On the biaxial strain in the (0001) plane required for a given volume per atom of Mo2TeSe3 (P3m1)

This section seeks the biaxial strain in the (0001) plane that brings the volume per atom of Mo2TeSe3 (P3m1) to 19.4 Å³ within 0.1 Å³, using a series of PET-OMAD-S+D3(BJ) calculations in UPET. The set of settings at which calculations were possible is limited to -3, -2, -1 and 0 %.

Calculated at -2 %, the value is 19.1 Å³. Given that the present result is too low, and given that stretching a crystal usually gives it more volume, the appropriate next setting is 0 %. It gives 19.6 Å³. A straight line through the last two results reaches the target at about -0.8 %. The nearest available setting is -1 %, which gives 19.4 Å³. This lies within the tolerance around the target of 19.4 Å³, and the search ends after three runs.